### Finding the share of O replaced by S for a target lattice parameter a in ZrHfN2O (Cm)

The task is to find the share of O replaced by S that gives ZrHfN2O (Cm) a lattice parameter a of 13.79 Å. The result may differ from the target by 0.03 Å. Each run uses PBEsol in VASP. We can run calculations at the following settings only: 0, 33.3, 66.7 and 100 %.

The search starts at 100 %. The result is 14.10 Å. With the starting setting at the edge of what is available and its result above the target, the search can only proceed in one direction. It moves to 33.3 %, where the calculation returns 13.80 Å. This is within the tolerance of the target. The search stops here.